## InBPN (P3m1): the share of In replaced by Ga for a given volume per atom

The question is which share of In replaced by Ga brings the volume per atom of InBPN (P3m1) to 12.74 Å³ within 0.10 Å³. It is answered by runs with PBE in the unnamed plane-wave code. The available settings are limited to 0, 33.3, 66.7 and 100 %.

A first calculation at 0 % yields 14.12 Å³.

The first run used an end setting. Its result is too high. So the remaining candidates all lie on one side. The run at 66.7 % comes next. It yields 12.68 Å³.

With 12.68 Å³ at 66.7 %, the target of 12.74 Å³ is met.

An exact value of 12.74 Å³ would lie at about 63.9 %, by interpolation between the runs.